Calculations in GPAW with PBE are used here. They should find the strain along [100] under uniaxial stress at which Si13Ge3 (Cm) reaches a mean nearest-neighbour distance of 2.372 Å, within 0.001 Å. The choice of settings is fixed. Calculations can be done at -2, -1, 0, +1 and +2 %, and at no other values.

At 0 %, the first run gives 2.380 Å.
Here the result is too high. It is known that stretching a crystal usually moves its atoms apart. Following this, we try −1 %. It yields 2.372 Å.
It meets the tolerance. In total the search took two runs.